# AlInAs2 (P-4m2): volume per atom as a function of biaxial strain in the (001) plane

This entry seeks the biaxial strain in the (001) plane at which AlInAs2 (P-4m2) has a volume per atom of 26.86 Å³. A deviation of 0.05 Å³ is accepted. The runs use PBE in CP2K 2026.2. The permitted settings are -1.2, 0, +1.2 and +2.4 %. Runs at other settings are not possible.

The search starts at 0 %. The value there is 26.57 Å³.

The result up to now is too low. The relevant fact is that stretching a crystal usually gives it more volume. This points toward +2.4 %. At +2.4 % the value is 27.18 Å³.

By a linear estimate, the target lies near +1.1 %. The next run uses +1.2 %, which is nearest. It gives 26.89 Å³.

The result matches the target of 26.86 Å³ within the tolerance. The search stops after three runs.